Determination of the biaxial strain in the (0001) plane at which Zn3CdS4 (P3m1) attains a target volume per atom

For Zn3CdS4 (P3m1), the biaxial strain in the (0001) plane giving a volume per atom of 20.843 Å³, with a tolerance of 0.040 Å³, was searched for. The calculations were carried out at the PBEsol level using VASP 6.6.1. Only the settings -1, 0, +1 and +2 % can be used for the runs.

The first run, at 0 %, gave 20.540 Å³. A value that is too low has been obtained up to this point. Since stretching a crystal usually gives it more volume, the setting +2 % is selected next, and the result is 21.087 Å³. Drawing a straight line through the last two points yields about +1.1 % for the target. The next run was therefore performed at +1 %, giving 20.816 Å³. The target of 20.843 Å³ is thus met within the tolerance, and the search is ended after three runs.